Calculations with PBE in FLEUR MaX-R8.1 are used to identify which of 12 crystals of space group R3m that contain sulfur reaches a band gap of 0.22 eV, within 0.04 eV. The candidates are treated one at a time. Before these calculations, the structures were relaxed with a different method, PBEsol. The candidates are listed below together with their mean atomic mass, which is known beforehand.

```json
[
  {"candidate": "Mg2Zn3Se2S3", "mean atomic mass (u)": 50},
  {"candidate": "YCuSO", "mean atomic mass (u)": 50},
  {"candidate": "Pb5Te2Se2S", "mean atomic mass (u)": 148},
  {"candidate": "InTlSeS", "mean atomic mass (u)": 108},
  {"candidate": "Al2CS", "mean atomic mass (u)": 25},
  {"candidate": "ScTlSeS", "mean atomic mass (u)": 90},
  {"candidate": "AuBiSeS", "mean atomic mass (u)": 129},
  {"candidate": "Hg2SeS", "mean atomic mass (u)": 128},
  {"candidate": "HgPbSeS", "mean atomic mass (u)": 130},
  {"candidate": "GeSnSeS", "mean atomic mass (u)": 76},
  {"candidate": "CdHgS2", "mean atomic mass (u)": 94},
  {"candidate": "Zn2TeS", "mean atomic mass (u)": 73}
]
```

Previous results for crystals of space group R3m that contain sulfur reveal that the mean atomic mass and the band gap tend to move in opposite directions, those with a higher mean atomic mass mostly having a smaller band gap. This helps to narrow the search.

The search starts with HgPbSeS, which gives 0.00 eV. With the value below the target, InTlSeS is chosen for its lower mean atomic mass of 108 u. Its result is 0.15 eV. Linear estimation gives a mean atomic mass of about 98 u for the target. Among the candidates left, CdHgS2 lies nearest at 94 u, and its result is 0.21 eV. This is the crystal the search was meant to find, and it took three runs to reach it.